In this protocol the band gap of 12 crystals that contain indium is calculated one crystal after the other with PBEsol+D3 in GPAW 26.7.0 until one of them reaches 1.01 eV within 0.04 eV.

The following table lists the volume per atom of each candidate, as known from earlier calculations.

```
candidate  structure  volume per atom (Å³)
GaInTe2        P-3m1                 31.36
In4Se3S         P3m1                 27.30
GaInSe2        P-3m1                 25.87
In2BAsP2        Imm2                 20.32
InTe       rock salt                 28.47
InTe        P6_3/mmc                 33.88
GaIn2P3         Imm2                 23.25
Ga3InP4        P-43m                 21.38
GaInAsP         P3m1                 23.76
GaIn2P3        I-4m2                 23.25
InAlN2        Pmn2_1                 12.60
AlGaIn2N4         Pm                 12.97
```

In earlier results for crystals that contain indium, those with a larger volume per atom have mostly shown a smaller band gap, and the selection of candidates relies on this. The search starts with InAlN2, whose band gap is calculated to be 1.08 eV. To bring the value down toward the target, a crystal with a larger volume per atom is chosen next: In2BAsP2, at 20.32 Å³, which gives 0.23 eV. From the last two results on a straight line, the target lies at about 13.24 Å³ in volume per atom. The run on AlGaIn2N4 (12.97 Å³) gives 0.77 eV. With the target set at 1.01 eV, the computed values and the rule behind the search indicate that the crystal sought should have a volume per atom somewhere between 12.60 Å³ and 12.97 Å³. None of the untried candidates lies in that range, so the search ends after three runs. The result that came nearest was 1.08 eV, obtained for InAlN2.